We are looking among 10 crystals that contain boron for one with a minimum direct gap of 8.02 eV, to within 0.30 eV. Each candidate is calculated separately with GLLB-SC in GPAW 26.7.0. We did not relax the structures again here. They come from an earlier relaxation with LDA.

Each candidate's mean atomic mass is known in advance and given below.

```
candidate         mean atomic mass (u)
Al2InBAs4 (Pm)                      60
LiBSe2 (P3m1)                       44
BN (wurtzite)                       12
B2SbAs (R3m)                        55
GaBSbP (P3m1)                       58
In5BN6 (P31m)                       56
GaBP2 (R3m)                         36
AlB5N6 (Cm)                         14
B3SbAs2 (Imm2)                      51
BP (zinc blende)                    21
```

Among crystals that contain boron, a higher mean atomic mass mostly goes with a smaller minimum direct gap, according to earlier results. This tells us where to look first. First up is In5BN6, with a result of 0.88 eV. Too low. The next candidate is AlB5N6, with a lower mean atomic mass of 14 u, and it gives 8.06 eV. The result lies within the tolerance, so this crystal is the one we wanted.